Looking through films with (11-20) faces for a crystal with a given ionisation energy

The task is to find, among 11 films with (11-20) faces, a crystal with an ionisation energy of 5.95 eV, within 0.06 eV. Each candidate is calculated in turn with revPBE+D3(BJ) in VASP. Before these calculations, all structures had been relaxed with PBE.

The table below lists the band gap for every candidate, taken from earlier calculations.

| candidate | crystal structure | film | band gap (eV) |
|---|---|---|---|
| AlGaCu2O4(11-20) | P-3m1 | 7.4 Å | 0.9 |
| Ge3Sn(11-20) | R3m | 6.4 Å, H-capped | 1.0 |
| GaAlAs2(11-20) | R3m | 12.2 Å | 1.0 |
| AlInAs2(11-20) | R3m | 4.2 Å | 1.8 |
| Zn2SeS(11-20) | R3m | 5.9 Å | 2.2 |
| In2SbP(11-20) | R3m | 8.9 Å | 0.9 |
| GaIn2SbAs2(11-20) | P3m1 | 8.8 Å | 0.8 |
| AlGaInAs3(11-20) | P3m1 | 4.2 Å | 1.8 |
| CaAl2Ge2(11-20) | P-3m1 | 8.4 Å | 0.4 |
| MgCdSeS(11-20) | R3m | 8.4 Å | 2.3 |
| AlBAs2(11-20) | R3m | 3.7 Å | 1.5 |

For films with (11-20) faces, earlier results suggest a simple guide: a larger band gap usually comes with a higher ionisation energy. We start with AlGaCu2O4(11-20), whose ionisation energy comes out as 4.58 eV. We need to go up, so we try a larger band gap: MgCdSeS(11-20) at 2.3 eV, which gives 6.08 eV. Drawing a straight line through the two latest results suggests a band gap of about 2.2 eV. The closest remaining candidate is Zn2SeS(11-20) (2.2 eV), which gives 5.77 eV. This search ends without a hit. The guiding rule, together with the three runs made, suggests a band gap somewhere from 2.2 eV to 2.3 eV, yet every candidate left to try sits outside that range. The nearest value came from MgCdSeS(11-20), at 6.08 eV.